Which biaxial strain in the (001) plane brings the volume per atom of MgZn3O4 (Pmm2) to 12.277 Å³, within 0.010 Å³? Calculations with PET-OMat-S, done in UPET 0.3.1, settle this. Runs are possible only at -3, -2, -1 and 0 %.

The search starts at 0 %. The result is 12.351 Å³. The value is too high. We know that stretching a crystal usually gives it more volume. So we move to -2 %. The result is 12.190 Å³. From the last two runs, a straight line puts the target at about -0.9 %. At -1 %, the closest setting, the run gives 12.275 Å³. This lies within the tolerance. The search is complete after three runs.